The question here is which of 12 films with (11-20) faces that contain silver has a work function of 3.83 eV, within 0.04 eV. We calculate the work function for one candidate at a time, using PBEsol in the unnamed code.

We start from results that are already available. Earlier calculations give the following values of mean nearest-neighbour distance for the candidates.

| candidate | crystal structure | film | mean nearest-neighbour distance (Å) |
|---|---|---|---|
| Zn2Al21Ag5(11-20) | – | 10 Å, Zn at the surface | 2.7189 |
| Al21Ag5Hg2(11-20) | – | 10 Å, Hg at the surface | 2.7374 |
| In2AgAuO4(11-20) | P-6m2 | 8.2 Å | 2.0553 |
| Al3Cu3Ag(11-20) | R3m | 6.9 Å | 2.5421 |
| Cu4Ag3Pt(11-20) | R3m | 4.1 Å | 2.5356 |
| Li4Ag2PbBi(11-20) | R3m | 7.1 Å | 2.7263 |
| BaAgBi(11-20) | P6_3/mmc | 7.4 Å | 3.0038 |
| Al3Ag(11-20) | P-6m2 | 4.3 Å | 2.6514 |
| Al2CuAg(11-20) | P-6m2 | 5.7 Å | 2.4910 |
| Ag6TeO6(11-20) | R-3 | 5.1 Å | 2.0436 |
| Ag(11-20) | P6_3/mmc | 5.7 Å | 2.7839 |
| Y4InAgHg2(11-20) | R-3m | 7.8 Å | 3.0945 |

In films with (11-20) faces that contain silver, as earlier results show, the work function mostly decreases as the mean nearest-neighbour distance becomes larger. This served as our guide in the search.

For Ag6TeO6(11-20), the first candidate, the calculated work function is 5.04 eV. To bring the value down, we take BaAgBi(11-20), which has a larger mean nearest-neighbour distance (3.0038 Å). This gives 3.64 eV. A straight-line estimate through the latest two results gives a mean nearest-neighbour distance of about 2.8735 Å. Of the candidates not yet calculated, Ag(11-20) lies nearest, at 2.7839 Å, and yields 4.26 eV. After three runs, the search ends without a match. The results so far and the rule that guided the search both point to a wanted crystal with a mean nearest-neighbour distance between 2.7839 Å and 3.0038 Å, but none of the candidates not yet tried falls in that range. The closest result was that of BaAgBi(11-20), at 3.64 eV.